Target: a mean nearest-neighbour distance of 2.563 Å for Cd4TeSe3 (Pmm2), within 0.005 Å. Parameter: share of Se replaced by S. Method: PBEsol in VASP. Only the settings 0, 33.3, 66.7 and 100 % can be run.

A first calculation at 33.3 % yields 2.608 Å.

The value is too high, and the direction of change is not yet known, so a second run is made at 0 %, giving 2.659 Å.

A linear estimate from the last two points puts the target near 63 %. The run at 66.7 %, the closest available setting, gives 2.589 Å.

A straight line through the last two runs reaches the target at about 91 %. The nearest available setting is 100 %, which gives 2.564 Å.

This meets the target of 2.563 Å within the tolerance, and the search stops here.